### Finding the biaxial strain in the (001) plane that gives ZrNiSn (half-Heusler) a chosen volume per atom

We want to know at which biaxial strain in the (001) plane the volume per atom of ZrNiSn (half-Heusler) comes to 18.301 Å³, allowing a deviation of 0.050 Å³. Calculations with LDA in CP2K 2026.2 give the answer. You may choose only among -2, -1, 0, +1 and +2 %, since no other settings can be run.

As a starting point, we take 0 %. The result is 18.055 Å³. At this point the value is too low. It is known that stretching a crystal usually gives it more volume, so the search moves to +1 %. The result there is 18.316 Å³. This is within the tolerance, so the search ends after two runs.